# A target density among crystals of the NiAs type

I searched 11 crystals of the NiAs type for a density of 8.023 g/cm³, allowing 0.300 g/cm³ either way, calculating one candidate at a time with MACE-MPA-0 in MACE 0.3.16.

The table below gives the known mean atomic mass of every candidate.

| candidate | mean atomic mass (u) |
|---|---|
| BaO | 76.66 |
| MnS | 43.50 |
| NbRu | 96.99 |
| FeGe | 64.24 |
| PtSn | 156.90 |
| NiBi | 133.84 |
| FeTe | 91.72 |
| MoSb | 108.86 |
| FeSe | 67.41 |
| FeS | 43.95 |
| ZnS | 48.72 |

Among crystals of the NiAs type, the earlier calculations mostly pair a higher mean atomic mass with a higher density. I applied this rule only to crystals of the NiAs type when choosing the next candidate. First I calculated MnS and got 4.264 g/cm³. To bring the value up, I turned to a crystal with a higher mean atomic mass. That was NbRu, at 96.99 u, which gave 8.914 g/cm³. The last two results place the target at a mean atomic mass of about 86.74 u on a straight line. Nearest among the remaining crystals is FeTe (91.72 u), which gave 8.234 g/cm³. With this result within the tolerance, the search is over after three runs, and this is the crystal I was after.